### Mean nearest-neighbour distance of Cs2PdI6 (I4/mmm) as a function of biaxial strain in the (001) plane

The biaxial strain in the (001) plane is varied until the calculated mean nearest-neighbour distance of Cs2PdI6 (I4/mmm) comes within 0.001 Å of 2.977 Å. All runs use PBEsol in GPAW 26.7.0. Calculations can be carried out only at the following settings: -1, -0.5, 0, +0.5 and +1 %.

The first run, at 0 %, gives 2.981 Å. At this stage the result was too high. It is known that stretching a crystal usually moves its atoms apart. Accordingly, the search moved to -1 %, where the calculated value was 2.977 Å. This result lies within the tolerance, and the search ended.